**Target volume per atom for Mg2SiSnO6 (R3), varying the biaxial strain in the (0001) plane**

Goal: find the biaxial strain in the (0001) plane at which the volume per atom of Mg2SiSnO6 (R3) reaches 10.08 Å³, within 0.04 Å³. Calculations with r2SCAN in the unnamed code answer this. The settings open to us are limited to -1.5, 0, +1.5 and +3 %.

A first calculation at 0 % yields 9.95 Å³. Current result too low, and stretching a crystal usually gives it more volume, so the search moves to +3 %. Result: 10.38 Å³. A straight line through the last two runs reaches the target at about +0.9 %. The nearest available setting is +1.5 %, which gives 10.16 Å³. Neither 0 % nor +1.5 % is within the tolerance, although 10.08 Å³ falls between their results and no available setting lies between them. Best: +1.5 %, 10.16 Å³. Interpolating linearly gives about +0.9 %.